# Tuning the strain normal to the plane of BaTiO3 (I4/m) by biaxial strain in the (001) plane

We determine the biaxial strain in the (001) plane for which the strain normal to the plane of BaTiO3 (I4/m) comes to 0.7 %, within 0.1 %, by a sequence of calculations with PET-OMat-S in UPET. At settings other than -2, -1, +1 and +2 %, no runs could be done.

The first run, at +1 %, gives -0.7 %.

It is known that a crystal that is stretched in a plane usually gets thinner across it. With the current value too low, the search therefore moves to -1 %, where the result is 0.7 %. Since this value satisfies the tolerance, the search terminates after two runs.